At which biaxial strain in the (0001) plane does the density of Al2CoCu2 (R3m) come to 6.163 g/cm³, within 0.020 g/cm³? I answered this with calculations using PET-OMat-S in UPET 0.3.1. Only -1, 0, +1 and +2 % can be used as settings.

At -1 %, the first calculation yields 6.193 g/cm³. The value so far is too high. Since stretching a crystal usually lowers its density, I moved to 0 %, which gave 6.112 g/cm³. The search ends without a setting inside the tolerance. Settings -1 % and 0 % are neighbours and bracket the target of 6.163 g/cm³, yet both miss it. I report -1 % as the closest, giving 6.193 g/cm³, and a linear interpolation between -1 % and 0 % places the target at roughly -0.6 %.